Target: defect formation energy = 6.06 eV ± 0.06 eV. Candidates: 14 gallium vacancies in crystals that contain nitrogen. Method: SevenNet-0 in SevenNet 0.13.0, one candidate per run. The table lists the outward shift of the neighbours of each candidate as obtained in earlier calculations.

```
candidate	crystal structure	defect	mean outward shift of neighbours (Å)
GaInN2	P3m1	Ga vacancy (site 2 of 2), +2.4% biaxial strain in the (0001) plane, cell of 31 atoms	0.347
ScAl2Ga3N6	Cm	Ga vacancy (site 3 of 3), cell of 35 atoms	0.193
ScGaN2	P-4m2	Ga vacancy, cell of 31 atoms	0.386
AlGa4InN6	P3m1	Ga vacancy (site 2 of 4), cell of 35 atoms	0.297
AlGaIn2N4	I-4	Ga vacancy, cell of 31 atoms	0.178
GaIn3N4	P-43m	Ga vacancy, cell of 31 atoms	0.348
Al3Ga2InN6	P3m1	Ga vacancy (site 1 of 2), cell of 35 atoms	0.225
AlGa2N3	Imm2	Ga vacancy, cell of 29 atoms	0.122
Al2Ga3N5	Cm	Ga vacancy (site 1 of 3), cell of 29 atoms	0.114
GaAlN2	P3m1	Ga vacancy (site 1 of 2), cell of 31 atoms	0.291
GaAl3N4	Cm	Ga vacancy, −2.25% biaxial strain in the (001) plane, cell of 31 atoms	0.382
Ga3InN4	P3m1	Ga vacancy (site 2 of 3), cell of 31 atoms	0.329
Ga2InN3	P6_3mc	Ga vacancy (site 1 of 2), cell of 35 atoms	0.374
AlGa2PN2	P3m1	Ga vacancy (site 1 of 4), cell of 35 atoms	0.473
```

In earlier results for gallium vacancies in crystals that contain nitrogen, the defect formation energy mostly falls as the outward shift of the neighbours rises: a larger outward shift of the neighbours goes with a lower defect formation energy. The candidates are chosen accordingly. The Ga vacancy in GaIn3N4 is calculated first. Its defect formation energy is 7.31 eV. Too high. Next: the Ga vacancy in ScGaN2, with a larger outward shift of the neighbours (0.386 Å). Result: 6.05 eV. The tolerance is met, and this crystal is the one looked for. The search took two runs.